This memo describes a search for the biaxial strain in the (110) plane at which WSi2 (I4/mmm) has a maximum zone-centre phonon frequency without LO shift of 426.42 cm⁻¹, within 5.00 cm⁻¹. Each run is a calculation with LDA+SOC in the unnamed code. The available settings are limited to -3, -1.5, 0, +1.5 and +3 %, and no runs are possible between or beyond them.

At -3 %, the first calculation gives 504.54 cm⁻¹.
The starting setting sat at the edge of what is available, and the value it produced is too high. That leaves only settings on one side. Running -1.5 % next gives 475.93 cm⁻¹.
From the last two runs, a linear estimate places the target near +1.1 %. The run at +1.5 %, the nearest available setting, gives 425.59 cm⁻¹.
This meets the tolerance, and no further runs are needed.